# A search over the pressure for a target minimum direct gap in Li8HfO6 (R-3)

The question here is at which pressure the minimum direct gap of Li8HfO6 (R-3) reaches 5.81 eV, within 0.01 eV. Calculations with PW91 in VASP answer it. The structures were not relaxed with the same method. That step had been done with PBEsol beforehand. One thing to be aware of is that the setting cannot be varied freely. Runs are possible at 0, 3, 6, 9 and 12 GPa and at no other values.

A first run at 0 GPa gives 5.76 eV. Starting at an extreme setting has a useful consequence here: the value was too low, so every remaining candidate lies on the same side. The next run used 3 GPa and returned 5.81 eV. That meets the target: at 3 GPa the value is 5.81 eV, close enough to 5.81 eV. It took two runs in all.